**Searching crystals that contain palladium for a desired maximum lasting d-shell moment**

Among 16 crystals that contain palladium, we look for one with a maximum lasting d-shell moment of 0.57 μB, within 0.07 μB, calculating the maximum lasting d-shell moment with PBEsol+DMFT in w2dynamics for one candidate at a time. We used structures that had previously been relaxed with r2SCAN. DMFT describes the paramagnet at 600 K. For reference, the table below lists the maximum instantaneous d-shell moment of each candidate, taken from earlier calculations.

```
candidate	structure	max. instantaneous moment of a d shell (μB)
AgPd	R-3m	0.61
CrPdPt3	Cm	3.83
InAuPd2	P4/mmm	0.67
InCuPd2	Heusler	0.65
AuPd2	fluorite	0.69
Co3CuPd4O8	R-3m	1.82
Pd3Sn	Cu3Au type	0.67
PdPt3Te3Se5	R3	0.77
ScPdSi	P-62m	0.78
NbPd	P4/nmm	1.76
PdSn2	fluorite	0.71
Zn2PdPtO4	R-3m	0.83
CaPdS2O	Cmcm	0.96
Cu2PdPtO4	P2/m	0.97
InAuPd	half-Heusler	0.66
Pd2W	I4/mmm	0.83
```

Among crystals that contain palladium, a larger maximum instantaneous d-shell moment has mostly gone together with a larger maximum lasting d-shell moment in earlier results. This trend guides which candidate we try next.

For Pd3Sn, the first candidate, we obtain 0.02 μB. To bring the result up, we pick a crystal with a larger maximum instantaneous d-shell moment, namely Cu2PdPtO4 (0.97 μB), and obtain 0.56 μB. That result lies within the tolerance, which makes this crystal the one sought. The search took two runs in total.